Candidate by candidate, HSE06@PBE calculations in GPAW 26.7.0 test 13 crystals of four elements for a band gap within 0.20 eV of 6.13 eV. The atomic positions and cell shapes are relaxed beforehand with PBE.

We already know the mean atomic mass for all candidates. Here are the values.

```
candidate    structure  mean atomic mass (u)
Zn8Te3Se2S3         Pm                  72.5
GeSnTeSe           R3m                  99.5
Sr2HfSnO6         C2/m                  56.8
Sr2ZrHfO6         P4mm                  54.1
Mg2ZnTe2S         P3m1                  66.9
BaZr2PbO6        I-42m                  62.3
InAgMo2O8          I-4                  45.2
Be3Cd3Se5S        P3m1                  65.9
Al4BiSb2As       I-42m                  79.4
MgZn3Cd2O6          Cm                  45.1
In2CdTe2Se2         C2                 107.9
ZnCd3Te2Se2       Cmm2                 102.0
SiGeCO6             P2                  23.2
```

Earlier results for crystals of four elements show that those with a higher mean atomic mass mostly have a smaller band gap. This trend guides the choice of candidates.

The first candidate is Be3Cd3Se5S, and its band gap comes out at 1.77 eV. To raise the value, we try SiGeCO6, with a mean atomic mass of 23.2 u, which is lower. It returns 6.17 eV. This crystal fits the target, and the search finishes after two runs.